To find the share of B replaced by Ga at which AlB3N4 (Amm2) attains a mean nearest-neighbour distance of 1.70 Å, within 0.02 Å, we performed a series of PBE calculations with GPAW 26.7.0. Since runs are possible only at 0, 33.3, 66.7 and 100 %, the answer is restricted to these values.

An initial calculation at 100 % yields 1.95 Å.

With the first run at the edge of the range giving too high a value, the search could continue in one direction only, and the run at 33.3 % then gave 1.71 Å.

This value lies within the tolerance, so the search was complete after two runs.